**Selection of a crystal by band gap from crystals of space group P-4m2**

Among 16 crystals of space group P-4m2, one with a band gap of 1.96 eV, within 0.08 eV, is sought. The band gap is calculated for one candidate after another with LDA in Quantum ESPRESSO 7.5. Relaxation of the structures had been carried out beforehand with PBEsol. The mean atomic mass of each candidate is already known and is listed below.

| candidate | mean atomic mass (u) |
|---|---|
| NaIn3Sb2Te2 | 108 |
| KIn3Sb2Te2 | 110 |
| Zr2CuSb3 | 102 |
| Al4AsP3 | 34 |
| AlGa3As2P2 | 56 |
| GaBP2 | 36 |
| Mn4Co2SiGe | 55 |
| Fe3Pd3Pt2 | 110 |
| Ge2SnPb | 118 |
| GaInP2 | 62 |
| Ga4AsP3 | 56 |
| Li12CrMoN8 | 16 |
| TiSi3C4 | 23 |
| AlBN2 | 16 |
| AlInAs2 | 73 |
| HfSnO4 | 60 |

Among crystals of space group P-4m2, a smaller band gap is mostly seen where the mean atomic mass is higher, according to earlier results. This guides the selection.

For Fe3Pd3Pt2, taken first, the band gap is found to be 0.00 eV. The result falls short of the target, and a candidate with a lower mean atomic mass is therefore chosen, namely Al4AsP3 (34 u). It yields 1.26 eV. As the value is too low, Li12CrMoN8 is calculated next, its mean atomic mass being lower at 16 u. The result is 1.91 eV. The target value of 1.96 eV is reached with this crystal, after three runs in total.